So for ZrSnSe2S2 (Cm), we're looking for the biaxial strain in the (010) plane where the strain normal to the plane comes out at −1.2 %, within 0.2 %. The runs are PBEsol, done in GPAW. Runs are possible at -3, -1.5, +1.5 and +3 %. That's the full list.

First run: +3 %. Result: −1.8 %. Our value is too low. Because a crystal that is stretched in a plane usually gets thinner across it, the next step is −1.5 %. It gives 1.2 %.

Put a straight line through those two points. The target sits at roughly +2.1 %. We run +1.5 %, the nearest setting, and get −0.9 %. Look at +1.5 % and +3 %. They are next to each other, and −1.2 % lies between their results. But neither is within the tolerance. +1.5 % is closer, with −0.9 %. If we join the two results with a straight line, we reach −1.2 % at roughly +2.0 %.